Our target is a mean nearest-neighbour distance of 2.0600 Å for BAs (zinc blende), within 0.0030 Å. We vary the biaxial strain in the (001) plane and calculate each setting with PET-OMat-S in UPET. The answer has to come from a fixed set of settings, because runs are possible only at -2.4, -1.2, 0, +1.2 and +2.4 %.

The first run, at −1.2 %, gives 2.0733 Å. So far the result is too high. We know that stretching a crystal usually moves its atoms apart. This points us to −2.4 %, and the run there gives 2.0608 Å. After two runs, −2.4 % gives 2.0608 Å, which meets the target.